## Setting the volume per atom of CaS (rock salt) by varying the share of Ca replaced by Sr

The volume per atom of CaS (rock salt) depends on the share of Ca replaced by Sr. Runs with PET-OMAD-S in UPET are used to find where it comes to 23.596 Å³, within 0.200 Å³. Runs can only be done at 0, 25, 50, 75 and 100 %. Nothing in between is available.

The first run, at 100 %, gives 26.592 Å³. With the first run at an extreme setting giving too high a value, there was only one way to go, and 75 % was run next, giving 25.620 Å³. A straight line through the two latest runs crosses the target at about 23 %. The run at 25 %, nearest to this, gives 23.502 Å³. This lies within the tolerance, and the search ends.

The table lists all runs described above, in the order in which they were made.

| share replaced (%) | volume per atom (Å³) |
|---|---|
| 100 | 26.592 |
| 75 | 25.620 |
| 25 | 23.502 |